## AlBN2 (Cm): biaxial strain in the (001) plane required for a given density

Calculations with rev-vdW-DF2 in VASP were used to find at which biaxial strain in the (001) plane the density of AlBN2 (Cm) came to 3.067 g/cm³, within 0.005 g/cm³. Only the settings -1, -0.5, 0, +0.5 and +1 % were open to calculation.

At 0 %, the starting point, the result was 3.016 g/cm³.

The result up to this point was too low. Because stretching a crystal usually lowers its density, the setting was changed to −0.5 %. This gave 3.042 g/cm³.

A linear estimate from the last two runs gave about −0.98 %, and the calculation was therefore made at −1 %, the nearest setting, yielding 3.068 g/cm³.

This was within the tolerance, and the search ended.